**Screening crystals that contain germanium for a target density**

Using r2SCAN in the unnamed plane-wave code, we calculate the density of 10 crystals that contain germanium in sequence until one reaches 2.53 g/cm³ within 0.30 g/cm³. For all candidates, the mean atomic mass is available beforehand:

| candidate | structure | mean atomic mass (u) |
|---|---|---|
| ZrGeN2 | P4/mmm | 48 |
| Si13Ge | R3 | 31 |
| W2Ge3 | I4/mmm | 117 |
| CdRe3Ge2 | P6/mmm | 136 |
| FeCoRuGe | P3m1 | 72 |
| BaIn2AuGe | I4mm | 127 |
| NiPdSiGe | Pmc2_1 | 66 |
| Mg2HfGeSe6 | R3 | 77 |
| HfGeSe | P4/nmm | 110 |
| WSiGe | P4/nmm | 95 |

Among crystals that contain germanium, previous calculations indicate that those with a higher mean atomic mass tend to have a higher density. The search uses this trend.

The search begins with Mg2HfGeSe6. Its calculated density is 5.47 g/cm³.

The result exceeds the target. We turn to ZrGeN2, whose mean atomic mass is lower at 48 u, and obtain 6.60 g/cm³.

ZrGeN2 departs from the rule of thumb, as its result lies further from the target. Factors beyond mean atomic mass play a role. Since the value lies above the target, we choose Si13Ge, a crystal with a lower mean atomic mass (31 u). It returns 2.55 g/cm³.

Si13Ge meets the target with 2.55 g/cm³, after three runs.